**The band gap of crystals of space group P1 and the search for a match**

Among 8 crystals of space group P1, we seek one whose band gap is 1.26 eV, within 0.05 eV. Calculations with PBEsol in the unnamed code check the candidates one at a time. Earlier calculations give the mean nearest-neighbour distance of each candidate. The table lists them.

```
candidate       mean nearest-neighbour distance (Å)
InAgTeSe                                      2.774
ZrTiSi2O8                                     1.707
MgZnIn3Cd3                                    3.028
InCuTeS                                       2.403
HfMn3Fe3Si5Ge                                 2.411
Cs3KTl4O4                                     2.508
Ge3Se4O2                                      2.053
ScAlGa4In2Se12                                2.499
```

For crystals of space group P1, earlier results point one way. When the mean nearest-neighbour distance is larger, the band gap is mostly smaller. That helps decide which candidate to try.

For InCuTeS, the first candidate, the band gap is 0.00 eV. That falls short. Next is Ge3Se4O2, whose mean nearest-neighbour distance is smaller at 2.053 Å. The calculation yields 1.29 eV. This crystal is the one that was sought, and the search stops.